Search over pressure for TiPbSO2 (P4/mmm): the lattice parameter a should come to 3.95 Å within 0.01 Å. Calculations: PET-OMat-S, UPET 0.3.1. Only the settings 0, 2.5, 5 and 7.5 GPa are open for runs.

First run at 0 GPa: 3.97 Å. So far the result is too high. Because pressure usually shortens the lattice parameters, the search moves to 5 GPa. The result there is 3.93 Å.

On a straight line through the last two runs, the target falls at about 2.5 GPa. The run at 2.5 GPa, closest to that, gives 3.95 Å. This is within the tolerance, so the search ends.